Our goal was a band gap of 1.258 eV, within 0.004 eV, for BiSbS3 (C2). The question was which biaxial strain in the (100) plane gave this, and we found out by calculation with PBE in GPAW 26.7.0. We could only run calculations at 0, +1.2, +2.4 and +3.6 %, so we limited the search to these settings.

We began with a run at 0 %, which gave 1.272 eV. We had started at one end of the range, and the result there was already too high. Because no setting lay further out on that side, the search could only continue in the other direction. The next run used +2.4 % and returned 1.226 eV. The last two runs defined a straight line, which met the target at about +0.7 %. We chose +1.2 % as the nearest setting, and it gave 1.256 eV. This met the target of 1.258 eV within the tolerance, so we stopped.

Here are all of the runs from this walkthrough, listed in the order they were made.

```
strain (%)  band gap (eV)
0                   1.272
2.4                 1.226
1.2                 1.256
```